Calculations with PBEsol in VASP were used to find the pressure that brings the lattice parameter a of TiO2 (P6_3/mmc) to 5.83 Å within 0.01 Å. The computed settings are restricted to 0, 2, 4, 6 and 8 GPa.

A first run was made at 0 GPa. It gives 5.90 Å. Because pressure usually shortens the lattice parameters and the present value is too high, setting 2 GPa was taken next. It gave 5.86 Å. From a straight line through the previous two runs, the target is expected at about 3.5 GPa. The next run was therefore made at 4 GPa and gives 5.83 Å. With this result inside the tolerance, the search is complete. It required three runs.

The runs are collected below in the order in which they were made.

\begin{tabular}{lr}
\hline
pressure (GPa) & a (Å) \\
\hline
0 & 5.90 \\
2 & 5.86 \\
4 & 5.83 \\
\hline
\end{tabular}